## How the minimum direct gap of MoS2 (R3m) depends on strain along [11-20] under uniaxial stress: status of the search

The question for MoS2 (R3m) is at which strain along [11-20] under uniaxial stress its minimum direct gap reaches 1.84 eV, within 0.01 eV. I am answering it with LDA calculations in CP2K. My runs are restricted to 0, +0.8, +1.6 and +2.4 %.

I started at +0.8 %, which gives 1.80 eV.

The value is too low so far. With only one point the direction is unknown, so next I calculated at 0 % and got 1.84 eV.

This is within the tolerance, so I stopped the search after two runs.